### Finding a target formation energy among crystals that contain hafnium

Search among 16 crystals that contain hafnium for a formation energy of -3.166 eV/atom, tolerance 0.100 eV/atom. Each candidate run separately with PBEsol in GPAW.

Mean atomic mass is already known for every candidate. Listed below.

| candidate | structure | mean atomic mass (u) |
|---|---|---|
| ZrHfSnSe6 | P3m1 | 95.81 |
| Zr3Hf | P6_3/mmc | 113.04 |
| HfTiO4 | P2_1 | 48.39 |
| HfTiF6 | Fm-3m | 42.54 |
| HfFeNO | R3m | 66.09 |
| ZrHf2TiN4 | P2/m | 69.01 |
| HfTiO4 | I4_1md | 48.39 |
| HfCo3 | Cu3Au type | 88.82 |
| Sr3CaHf2Sn2O12 | P-4 | 54.47 |
| La4Hf3O12 | R-3 | 67.53 |
| ScHfGaAu | F-43m | 122.53 |
| BaMgZrHfO6 | Pmmm | 52.73 |
| HfTaO4 | P-42_1m | 70.57 |
| ZrHfTi2O8 | P-4m2 | 41.12 |
| ZrHf4O10 | C2/m | 64.34 |
| Hf2Ti3N5 | Immm | 57.06 |

For crystals that contain hafnium, a higher mean atomic mass mostly goes with a higher formation energy. That is from earlier results. We use it to pick the next candidate.

First candidate: HfFeNO. Formation energy: -1.452 eV/atom. The value is too high. With a lower mean atomic mass of 41.12 u, ZrHfTi2O8 is next and gives -3.210 eV/atom. So this crystal meets the target of -3.166 eV/atom. Search finished after two runs.